Which of 14 crystals that contain boron has a formation energy of -0.75 eV/atom, within 0.10 eV/atom? Calculations with MACE-MPA-0 in MACE, one candidate at a time, can find out.

Each candidate's mean nearest-neighbour distance has been calculated before, and the values are listed below.

| candidate | mean nearest-neighbour distance (Å) |
|---|---|
| ReMoB2 (I-4m2) | 2.0872 |
| ZrHfSiB (P4/mmm) | 2.5622 |
| ScBO3 (Pmmn) | 1.4805 |
| TiHgB2O6 (R-3) | 1.5492 |
| ScGa3B4O12 (R32) | 1.5129 |
| FeCoW4B4 (C2/m) | 2.1049 |
| B2SbAs (P-4m2) | 2.1512 |
| VCrB4 (Immm) | 1.8953 |
| AlBC (P-6m2) | 1.9418 |
| FeNiB2 (Pmn2_1) | 1.9447 |
| ScBN2 (R3m) | 1.7029 |
| B5Sb2AsP2 (R3m) | 2.0511 |
| Ta8BC3 (P422) | 2.4116 |
| Ga2InB2Sb5 (R3m) | 2.4689 |

Earlier results for crystals that contain boron show that those with a larger mean nearest-neighbour distance mostly have a higher formation energy as well, which helps guide the choice.

Starting with Ga2InB2Sb5, the calculation gives 0.24 eV/atom.

Since the value is above the target, B2SbAs follows, its mean nearest-neighbour distance of 2.1512 Å being smaller. It returns 0.24 eV/atom.

Too high, then. Next is VCrB4, whose mean nearest-neighbour distance of 1.8953 Å is smaller, and it yields -0.53 eV/atom.

A straight line through the last two results puts the target at a mean nearest-neighbour distance of about 1.8222 Å. Of the candidates left, ScBN2 comes nearest (1.7029 Å), and it gives -0.74 eV/atom.

That matches the target of -0.75 eV/atom, so this crystal is the one sought.